At what strain along [001] under uniaxial stress does Si3Ge2SnN8 (Pm) reach a density of 4.507 g/cm³, to within 0.004 g/cm³? To find out, we run PBE calculations in the unnamed code at several settings. Calculations are possible at -2, -1, 0, +1 and +2 %, and at no other settings.

The first run, at 0 %, gives 4.468 g/cm³. The current result is too low. It is known that stretching a crystal usually lowers its density, so the search continues with -2 %. This gives 4.509 g/cm³. The result of 4.509 g/cm³ at -2 % is within tolerance, and the search ends here after two runs. Interpolated between runs, the setting for exactly 4.507 g/cm³ comes to about -1.90 %.